The minimum optical phonon frequency of BaSi2 (CdI2 type) is to be brought to 124.4 cm⁻¹, within 0.8 cm⁻¹. The required shear strain between [11-20] and [0001] is found by runs with PBE, done in GPAW 26.7.0. The runs are limited to 0, +1.5, +3 and +4.5 %.

At +4.5 %, a first value of 118.1 cm⁻¹ is obtained.

Too low a value was returned by the first run. That run had been made at an extreme setting. For this reason the remaining candidates all lie on one side, and +1.5 % is taken next. The result is 130.2 cm⁻¹.

A straight line through the last two results points to about +2.9 %. The closest available setting, +3 %, gives 124.6 cm⁻¹.

This lies within the tolerance of the target. The search is finished after three runs.